# Exercise: setting the maximum zone-centre phonon frequency without LO shift of RbPbI2Br (P4/mmm) by changing the pressure

Using PBEsol in GPAW, we search for the pressure at which the maximum zone-centre phonon frequency without LO shift of RbPbI2Br (P4/mmm) equals 175 cm⁻¹ within 4 cm⁻¹. You can only run the calculation at the following settings: 0, 1, 2, 3 and 4 GPa.

Starting at 3 GPa, we obtain 160 cm⁻¹.

Too low so far. Since one run says nothing about the direction, we add a run at 4 GPa. It gives 173 cm⁻¹. This is within the tolerance, so the search ends here.